We wish to determine the share of Na replaced by Ag that brings the Debye temperature of NaLiS (half-Heusler) to 297 K, to within 4 K. The calculations are made in GPAW with PBE. The available settings are limited to 0, 25, 50, 75 and 100 %, and the answer must be sought among these.

Our starting point is 100 %, which gives 263 K. With the first run at an end of the range and its result too low, the remaining candidates lie on one side. 75 % is run next and gives 270 K. The change went the right way but fell short. A further step, to 50 %, yields 280 K. A straight line through the last two results reaches the target at about 8 %. The nearest available setting is 0 %, which gives 336 K. A linear estimate from the last two runs places the target near 35 %. The closest setting we can use is 25 %, and there the result is 297 K. The value agrees with the target of 297 K within the tolerance, which concludes the search after five runs.